This search covers 10 crystals of space group P-6m2 that contain tellurium. The goal is a formation energy of -0.177 eV/atom, within 0.040 eV/atom. Each candidate is calculated in turn with PBE in VASP. Each candidate has a known volume per atom from previous calculations. The table shows these values.

| candidate | volume per atom (Å³) |
|---|---|
| Sn2TeSe | 30.85 |
| Mn2CdTe3 | 25.51 |
| Cu2TeSe | 19.08 |
| Na6SiTe | 29.08 |
| La2ZnP2Te | 33.65 |
| Y2Te2Se | 36.09 |
| Pd2TeSe | 20.44 |
| BaSrTi2Te6 | 31.85 |
| Y2MgTe4 | 40.79 |
| Ti2P4Te | 24.72 |

Candidates are chosen with one trend in mind. In earlier results for crystals of space group P-6m2 that contain tellurium, those with a larger volume per atom mostly show a lower formation energy.

The first crystal tried is Y2MgTe4, with a formation energy of -1.021 eV/atom.

This is too low. So a crystal with a smaller volume per atom is next: Na6SiTe, with 29.08 Å³. It gives -0.263 eV/atom.

A straight line through the last two results puts the target at a volume per atom of about 27.75 Å³. Of the crystals left, Mn2CdTe3 comes nearest, with 25.51 Å³. It gives -0.173 eV/atom.

The result is within the tolerance of the target. This crystal is the answer, found after three runs.